Task: among 15 crystals of two elements, find one with a maximum atomic spin moment of 2.64 μB ± 0.05 μB. Each candidate is calculated separately with WC in FLEUR. Before the property calculations, each structure was relaxed with LDA.

Table: density of states near the Fermi level of each candidate, from earlier calculations.

| candidate | structure | DOS within 0.2 eV of the Fermi level (states/eV per atom) |
|---|---|---|
| Fe3Pt | R-3m | 0.77 |
| Fe7Pd | Im-3m | 1.05 |
| Fe3Pd | R-3m | 0.77 |
| PtRu7 | P4/mmm | 1.99 |
| CoRh | Cmmm | 1.58 |
| Fe2Ni | I4/mmm | 0.84 |
| Fe7Pt | Im-3m | 0.90 |
| Fe7Ni | C2/m | 1.08 |
| Fe3Co | R-3m | 0.90 |
| FeRh | Cmmm | 1.33 |
| Fe3Rh | R-3m | 0.93 |
| Fe7Co | Im-3m | 0.89 |
| TmZn | CsCl type | 3.56 |
| MnFe3 | R-3m | 1.17 |
| FeNi | R-3m | 1.06 |

Among crystals of two elements, a higher density of states near the Fermi level has mostly gone with a smaller maximum atomic spin moment in earlier results, and the search uses this.

The calculation for CoRh, the first candidate, yields 1.88 μB.

The result is below the target. We move to a lower density of states near the Fermi level and take Fe3Pt (0.77 states/eV per atom), which gives 2.66 μB.

This crystal matches the target value 2.64 μB, so the search stops after two runs.